Problem: find the pressure for which the lattice parameter b of Nb6PbS16 (Amm2) is 12.692 Å, within 0.010 Å. Method: calculations with HSE06, carried out in the unnamed code. Only the settings 0, 1, 2 and 4 GPa are available for the runs, so the answer has to be one of these.

At 0 GPa, the first calculation gives 12.772 Å. It is known that pressure usually shortens the lattice parameters. Since the value so far is too high, this points the search toward 2 GPa, and that setting gives 12.612 Å.

A straight line through the last two runs reaches the target at about 1.0 GPa. The nearest available setting is 1 GPa, which gives 12.689 Å. This is within the tolerance of the target, so the search ends here.